Wanted is the pressure at which the c-axis Drude plasma energy of Sc (hcp) comes to 5.121 eV, give or take 0.020 eV. The answer comes from calculations with PBE in VASP 6.6.1. The available settings are limited to 0, 1.5, 3 and 4.5 GPa.

The first run, at 4.5 GPa, gives 5.259 eV.

At the extreme setting of the first run, the value is too high. This leaves settings on one side only. The search moves to 1.5 GPa. It gives 5.005 eV.

By a straight line through the last two results, the target lies at about 2.9 GPa. The nearest setting available is 3 GPa. There the result is 5.135 eV.

This matches the target of 5.121 eV within the tolerance. The search stops here.